## Selecting among crystals that contain silicon by minimum direct gap

This section follows a search through 12 crystals that contain silicon for a minimum direct gap of 4.2 eV, with a tolerance of 0.1 eV, where each candidate was calculated in turn with LDA+U in SIESTA.

The following table gathers the mean nearest-neighbour distance of the candidates, taken from earlier calculations.

| candidate | mean nearest-neighbour distance (Å) |
|---|---|
| SnSiO4 (P6_3mc) | 1.661 |
| TiSiO4 (I-4) | 1.651 |
| TiSiO4 (P6_3mc) | 1.650 |
| SnSiO4 (Cmmm) | 1.830 |
| Li8SiSnO8 (Amm2) | 1.829 |
| Si3SnO8 (Immm) | 1.797 |
| HfSiO4 (P6_3mc) | 1.667 |
| TiSiO4 (P2) | 1.669 |
| TiSiO4 (Cmmm) | 1.815 |
| SiGeO4 (Cmmm) | 1.798 |
| TiSiO4 (F-43m) | 1.650 |
| WSiO5 (I4mm) | 1.709 |

Earlier results for crystals that contain silicon show that those with a larger mean nearest-neighbour distance mostly have a smaller minimum direct gap, and this guided the choice of candidates.

1. The first calculation, for WSiO5, gives a minimum direct gap of 1.6 eV.
2. To raise the value, the search moves to a smaller mean nearest-neighbour distance and takes TiSiO4 (P6_3mc) (1.650 Å), which gives 4.2 eV.

The value is close enough to 4.2 eV to identify this crystal as the one sought, after two runs.